**A wanted formation energy sought among crystals that contain lithium**

Which of 12 crystals that contain lithium has a formation energy of −0.486 eV/atom, within 0.070 eV/atom, is determined with SevenNet-l3i5 in SevenNet 0.13.0, the formation energy being calculated for one candidate at a time.

Values of the volume per atom, obtained in earlier calculations, are given for each candidate in the following table.

| candidate | structure | volume per atom (Å³) |
|---|---|---|
| Li2Au3F6 | C2/m | 14.28 |
| Li2BiSbTe4 | Pmma | 29.99 |
| Li2NbAsO6 | R-3 | 10.01 |
| LiGaO2 | I4_1/amd | 9.11 |
| LiCuO | Cmme | 12.70 |
| LiPd2Sn | Heusler | 16.07 |
| Li2VSe2 | Fmm2 | 20.59 |
| BaLiPrTeO6 | F-43m | 13.12 |
| Li2Sn2O5 | Ccc2 | 15.78 |
| SrLi2TaNbO7 | I4mm | 12.34 |
| LiZnAs | half-Heusler | 17.81 |
| Li2PdSe2 | Immm | 21.30 |

For crystals that contain lithium, a larger volume per atom has mostly been found together with a higher formation energy. The next candidate is chosen on this basis.

1. A formation energy of −0.655 eV/atom is obtained for the first candidate, LiPd2Sn.
2. This is too low, so a crystal with a larger volume per atom is taken next: LiZnAs, with 17.81 Å³. It gives −0.531 eV/atom.

The target value of −0.486 eV/atom is reached with this crystal, after two runs in total.